The aim is to find the strain along [010] under uniaxial stress at which Zr2Sn3Se10 (C2/m) has a transverse strain of -0.219 % (within 0.040 %), using r2SCAN+D3(BJ) calculations carried out with VASP. Runs are restricted to -1.6, -0.8, +0.8 and +1.6 %.

Starting at -0.8 %, the calculation yields 0.197 %.

So far the result is too high, and a crystal that is stretched in one direction usually shrinks across it. The search therefore moves to +1.6 %, where the value is -0.413 %.

Next, +0.8 % is chosen as the available setting nearest to +0.84 %, where a straight line through the last two results meets the target. It gives -0.197 %.

Since this is within the tolerance, no further runs are needed, and the search is complete after three runs.

For reference, the runs discussed above are summarized below in chronological order.

```json
[
  {"strain (%)": -0.8, "transverse strain (%)": 0.197},
  {"strain (%)": 1.6, "transverse strain (%)": -0.413},
  {"strain (%)": 0.8, "transverse strain (%)": -0.197}
]
```